Task: find the share of Ni replaced by Co that brings the volume per atom of VNi4Mo (C2/m) to 11.785 Å³ (tolerance 0.003 Å³). Method: PBE, program: VASP. The set of settings for which results can be obtained is limited to 0, 25, 50, 75 and 100 %.

First run: 25 %, result 11.852 Å³. This is too high. One run does not show which way to go, so a second run is made at 75 %. It gives 11.784 Å³. The deviation from the target 11.785 Å³ is within the tolerance. The search ends here. The interpolated setting for exactly 11.785 Å³ is about 74.3 %.